There are 10 crystals of space group P4/mmm to choose from, and the target is a density of states near the Fermi level of 0.20 states/eV per atom, within 0.04 states/eV per atom. Each candidate gets its own RPBE calculation in SIESTA. Previous calculations supply the mean nearest-neighbour distance for all of the candidates, collected here.

\begin{tabular}{lr}
\hline
candidate & mean nearest-neighbour distance (Å) \\
\hline
TaNbC2 & 2.25 \\
Sr2TiNbO6 & 2.16 \\
FeNiIr2 & 2.63 \\
HfTiCN & 2.22 \\
Zr2NiPt & 2.84 \\
FeCo2Ni & 2.50 \\
MgAlHC & 2.17 \\
Al2NiRu & 2.57 \\
FeSi2 & 2.36 \\
Zr2HfTiN4 & 2.27 \\
\hline
\end{tabular}

Earlier results for crystals of space group P4/mmm show that those with a larger mean nearest-neighbour distance mostly have a higher density of states near the Fermi level as well, which helps guide the choice.

Starting with HfTiCN, the calculation gives 0.32 states/eV per atom.

Since the value is above the target, Sr2TiNbO6 follows, its mean nearest-neighbour distance of 2.16 Å being smaller. It returns 0.21 states/eV per atom.

This is the crystal the search was looking for, found after two runs.